**The band gap of MoS2 (P6_3/mmc) as a function of strain along [11-20] under uniaxial stress**

At which strain along [11-20] under uniaxial stress does the band gap of MoS2 (P6_3/mmc) come to 1.637 eV, within 0.005 eV? We answer this with M06-SX calculations in VASP 6.6.1. Structural relaxation had been carried out with r2SCAN+D3(BJ) before the present calculations. Calculations are available only at -1, 0, +1 and +2 %.

At 0 %, the first calculation yields 1.624 eV. This is below the target, and a single run does not show which way to move, so a second run is made at +2 %. It gives 1.447 eV. We reverse direction to -1 %, since the previous step led away from the target. This gives 1.636 eV. The target of 1.637 eV is thus met within the tolerance, and the search stops here.